The task is to find, among 8 crystals of space group P-4m2, a crystal whose elastic constant C44 lies within 1 GPa of 20 GPa. Candidates are calculated one after the other with SevenNet-0+D3(BJ) in SevenNet 0.13.0.

Values of the mean nearest-neighbour distance for all candidates come from earlier calculations and are shown here.

```
candidate  mean nearest-neighbour distance (Å)
Al4BiSb3                                 2.675
In2BiSb                                  2.864
Al2SbAs                                  2.516
In2BiAs                                  2.738
Ga4BiSb3                                 2.665
Al2AsP                                   2.386
In4BiSb3                                 2.847
Al2BiAs                                  2.530
```

Since earlier results for crystals of space group P-4m2 show that those with a larger mean nearest-neighbour distance mostly have a lower elastic constant C44, the mean nearest-neighbour distance of each candidate offered a guide to where its elastic constant C44 would lie.

The first result is that of Al2AsP: 41 GPa. This is above the target, and Al4BiSb3 is chosen next for its larger mean nearest-neighbour distance of 2.675 Å. It yields 20 GPa. This crystal is the one that was looked for, and the search ends after two runs.